**Matching a prescribed ionisation energy within films with (010) faces**

This section identifies which of 10 films with (010) faces has an ionisation energy of 6.169 eV, within 0.050 eV. The ionisation energy is calculated for one candidate at a time with PBEsol in the unnamed plane-wave code.

Values of mean nearest-neighbour distance for the candidates, obtained in earlier calculations, are collected in the table below.

```
candidate           crystal structure    film  mean nearest-neighbour distance (Å)
YS2(010)                         C2/m   6.4 Å                                 2.47
Ga4SbAsP2(010)                     Cm   8.0 Å                                 2.39
Y2ScInN4(010)                    C2/m   5.0 Å                                 2.17
TlAgTe(010)                      Pnma   7.3 Å                                 2.88
Ta2O5(010)                       Pmmn   6.5 Å                                 1.92
Pb3Se2S(010)                     Immm  12.1 Å                                 2.83
AlAsN2O(010)                       Cc   5.8 Å                                 1.72
ZnGaAgSe3(010)                     Cm  10.0 Å                                 2.41
Ge3Sn3Te3SeS2(010)                 Cm  12.4 Å                                 2.62
AlIn4Sb2P3(010)                    Cm   6.4 Å                                 2.53
```

Earlier results for films with (010) faces show that those with a larger mean nearest-neighbour distance mostly have a lower ionisation energy. This trend guides the choice of candidates.

The search begins with Ta2O5(010), whose ionisation energy comes out as 5.648 eV. The value lies below the target. The search therefore moves to AlAsN2O(010), with a smaller mean nearest-neighbour distance of 1.72 Å, and obtains 6.173 eV. This crystal is therefore the one sought, and the search ends.